Calculations with PBE in Quantum ESPRESSO are used to find the biaxial strain in the (100) plane at which BaSrRu2O6 (Amm2) attains a maximum atomic spin moment of 0.349 μB, to within 0.004 μB. Calculations are available only at the settings -1.5, -0.75, 0, +0.75 and +1.5 %.

Starting at 0 %, the calculation returns 0.313 μB. The value is below the target, but one result cannot show how the setting should change. A second run at -0.75 % gives 0.276 μB. By a linear estimate through the last two points, the target lies at about +0.73 %. The next run therefore uses +0.75 % and gives 0.333 μB. A straight line through the last two runs reaches the target at about +1.17 %. The nearest available setting is +1.5 %, which gives 0.351 μB. This value lies within the tolerance of the target, so the search stops here.